We seek, among 13 crystals of space group P4/mmm, a crystal whose formation energy is -0.4920 eV/atom to within 0.1000 eV/atom. Each candidate is calculated in turn using SevenNet-l3i5 in SevenNet. For each candidate, the mean nearest-neighbour distance from earlier calculations is:

```
candidate   mean nearest-neighbour distance (Å)
KScZr2O6                                   2.21
MnCrS2                                     2.52
MnFe6Co                                    2.46
DyBi2IO4                                   2.46
BaAl2SnO6                                  2.04
TiNbN2                                     2.17
KScHf2O6                                   2.19
Al2CoIr                                    2.50
Sr2NbAsO6                                  2.17
Nb2CuPt                                    2.64
Ba2LuAg3O6                                 2.24
NaZr2BiO6                                  2.24
YScN2                                      2.37
```

For crystals of space group P4/mmm, earlier results indicate that the formation energy is mostly higher where the mean nearest-neighbour distance is larger. The choice of candidates follows this trend.

We begin with Nb2CuPt and obtain -0.2112 eV/atom. This result is too high. A crystal with a smaller mean nearest-neighbour distance is tried next. That is MnCrS2, with a mean nearest-neighbour distance of 2.52 Å. It gives -0.4766 eV/atom. The result meets the target of -0.4920 eV/atom, so this is the crystal that was looked for.